For WMoC2 (Pmm2), which share of C replaced by P brings the distance to the site's neighbours to 2.3343 Å, within 0.0040 Å? Each trial is a PET-OMat-S calculation in UPET. The available settings are 0, 6.25, 12.5 and 25 %. There are no runs at any other setting.

The first calculation, at 12.5 %, yields 2.3241 Å. Too low, and one run alone gives no direction. At 6.25 % the result is 2.3176 Å.

A straight line through the last two runs reaches the target at about 22.3 %. The nearest available setting is 25 %, which gives 2.3331 Å. This lies within the tolerance of the target, and the search is done.